**Control of mean nearest-neighbour distance in HfTiMo2 (P2/m) by strain along [010] under uniaxial stress**

At which strain along [010] under uniaxial stress does the mean nearest-neighbour distance of HfTiMo2 (P2/m) come to 2.749 Å, within 0.002 Å? Calculations with SevenNet-l3i5, performed in SevenNet, are used to answer this. Only the following settings can be evaluated: -1.6, -0.8, 0, +0.8 and +1.6 %.

An initial run is made at 0 % and gives 2.739 Å. With the result too low, the next setting is chosen on the side indicated by physics: stretching a crystal usually moves its atoms apart. The run at +0.8 % returns 2.748 Å. This satisfies the tolerance, and the search is concluded.